NbP (I4_1md): finding the strain along [001] under uniaxial stress that gives the wanted density

To find the strain along [001] under uniaxial stress at which the density of NbP (I4_1md) comes to 6.35 g/cm³ (within 0.01 g/cm³), I ran PBE calculations in VASP 6.6.1. Runs were only possible at -1.5, 0, +1.5 and +3 %, so the answer is limited to those points.

At 0 %, the first calculation comes out at 6.44 g/cm³. So far the result is too high, and stretching a crystal usually lowers its density. That points to +3 %, and running it gave 6.35 g/cm³. That is within tolerance of the target, so the search stops here.